**Which of the crystals of space group R3m has the wanted volume per atom**

This search goes through 11 crystals of space group R3m to find one with a volume per atom of 28.9 Å³ within 0.7 Å³. Candidates are calculated one by one using LDA in SIESTA 5.4.2.

The table below lists the mean atomic mass of each candidate, which is already known.

| candidate | mean atomic mass (u) |
|---|---|
| AlInSbP | 73.6 |
| NiAgPCl | 58.2 |
| InAu2Sn2Pb | 158.9 |
| ScGeSbTe4 | 107.1 |
| In3SbTe6 | 123.2 |
| MgSnO2 | 43.8 |
| SrAg3AuSb2 | 121.7 |
| Hf2Ti2VN5 | 57.4 |
| NbSeS | 68.0 |
| Mg6HgTe7 | 88.5 |
| Si2GeC2 | 30.6 |

Among crystals of space group R3m, a higher mean atomic mass mostly goes with a larger volume per atom, according to earlier results. That helps us decide which candidate to try.

The search begins with AlInSbP. Its volume per atom is 26.8 Å³.

To bring the result up, we choose ScGeSbTe4, whose mean atomic mass of 107.1 u is higher. Its result is 28.6 Å³.

This crystal meets the target of 28.9 Å³ within the tolerance, so we stop after two runs.